Finding the pressure that gives Li2S (antifluorite) the wanted linear thermal expansion coefficient at 300 K

At which pressure does the linear thermal expansion coefficient at 300 K of Li2S (antifluorite) reach 10.3 ×10⁻⁶/K, within 0.8 ×10⁻⁶/K? To answer this, we ran PBEsol calculations in VASP. Keep in mind that results exist only at 0, 5, 10, 15 and 20 GPa.

A first calculation at 0 GPa comes out at 21.9 ×10⁻⁶/K.

An extreme setting was tried first. The value there is too high. Only one direction is left open. Setting 5 GPa is run next. It yields 14.3 ×10⁻⁶/K.

Still short of the target, though moving the right way. Going on to 15 GPa gives 8.2 ×10⁻⁶/K.

Going by a straight line through the last two runs, the target should be at about 11.6 GPa. Running at the nearest setting, 10 GPa, gives 10.5 ×10⁻⁶/K.

That result is within the tolerance, which ends the search.